# Tuning the mean nearest-neighbour distance of NiRu3 (Pmmm) by changing the pressure

We searched for the pressure at which NiRu3 (Pmmm) had a mean nearest-neighbour distance of 2.539 Å, allowing a deviation of 0.001 Å. All runs used PBEsol in GPAW. We restricted ourselves to 0, 2.5, 5 and 7.5 GPa, because no calculations could be carried out at any other setting.

We started at 7.5 GPa and got 2.533 Å. We were too low at this stage. Since pressure usually brings the atoms closer together, we moved to 2.5 GPa, on the side that should correct this. That run gave 2.546 Å. A straight line through the last two runs reached the target at about 5.2 GPa. The nearest setting available was 5 GPa, which gave 2.539 Å. This met the target of 2.539 Å within the tolerance, so we stopped.